Candidate by candidate, PET-OMat-S calculations in UPET 0.3.1 test 12 crystals of space group Immm for a shear modulus within 6.00 GPa of 80.68 GPa. The table below shows the mean nearest-neighbour distance of every candidate, taken from earlier calculations.

```
candidate    mean nearest-neighbour distance (Å)
Ti2NbN3                                    2.125
HfTi2CN2                                   2.177
Mn3Fe6SiGe2                                2.425
HfTi4N5                                    2.132
HfNb2CN2                                   2.211
Ti5CN4                                     2.126
NiCuAg2Sn2                                 2.692
Al6GaIn                                    2.947
Mg2MnSe3                                   2.737
Ta3NiC4                                    1.884
Mn2Fe3                                     2.484
Ta6NbC7                                    2.231
```

Earlier data on crystals of space group Immm suggest that the mean nearest-neighbour distance and the shear modulus move apart: a larger mean nearest-neighbour distance mostly comes with a lower shear modulus. The choice of candidates follows this.

The first candidate is Ta3NiC4, and its shear modulus comes out at 143.33 GPa. Since the value lies above the target, we choose HfNb2CN2 for its larger mean nearest-neighbour distance, 2.211 Å. Its result is 116.29 GPa. A straight line through the last two results puts the target at a mean nearest-neighbour distance of about 2.642 Å. Of the remaining candidates, NiCuAg2Sn2 comes nearest with 2.692 Å, and it gives 15.44 GPa. On a straight line, the target sits at a mean nearest-neighbour distance around 2.381 Å. We pick Mn3Fe6SiGe2, whose mean nearest-neighbour distance of 2.425 Å comes closest, and obtain 108.56 GPa. The last two results, joined by a straight line, suggest a mean nearest-neighbour distance of about 2.505 Å. Among those left, Mn2Fe3 (2.484 Å) fits best. Its result is 77.82 GPa. That matches the target of 80.68 GPa, and the search ends after five runs.